# Screening crystals that contain magnesium by minimum direct gap

Search among 12 crystals that contain magnesium for a minimum direct gap of 1.78 eV within 0.20 eV, calculating one candidate at a time with HSE06@PBE in GPAW. Relaxation of the structures was done earlier, with PBEsol.

Candidates and their known mean atomic mass:

```
candidate    structure  mean atomic mass (u)
MgZnHg3Te5          Cm                132.95
Ca2MgZnI2N2       Cmm2                 56.46
Ba2MgWO6         Fm-3m                 57.88
MgZn2CdSe4        P3m1                 72.92
MgCd3O4           P3m1                 53.19
CaMgC2N4          C2/m                 18.05
MgAlInO4          Imma                 32.87
MgCdSn2O6       Pmn2_1                 47.01
MgMoN2        P6_3/mmc                 37.07
MgZrAl2O6         Imm2                 26.55
Mg2Pb3SeS4        Imm2                 87.74
Mg6WTeO12          R-3                 32.46
```

Earlier results for crystals that contain magnesium show that those with a higher mean atomic mass mostly have a smaller minimum direct gap. This guides the choice.

Run 1 is MgCdSn2O6, with minimum direct gap at 3.17 eV. This is too high, so a crystal with a higher mean atomic mass is taken next: MgZn2CdSe4, whose mean atomic mass is 72.92 u. It gives 1.97 eV. It is within tolerance, so this is the crystal sought.